Target: a longitudinal speed of sound of 7.88 km/s for Zn2SiGeN4 (P2_1), within 0.04 km/s. Variable: share of Zn replaced by Mg. Method: PET-OMat-S in UPET. Runs are available only at 25, 50, 75 and 100 %.

First run, at 100 %: 8.73 km/s. Run one sat at the edge of the available settings and came out too high. With one side left to search, 50 % is next. Result: 8.12 km/s.

By a linear estimate the target lies at about 30 %. The next run is at the nearest available setting, 25 %: 7.88 km/s. The target is 7.88 km/s, and this result is within tolerance. The search ends after three runs.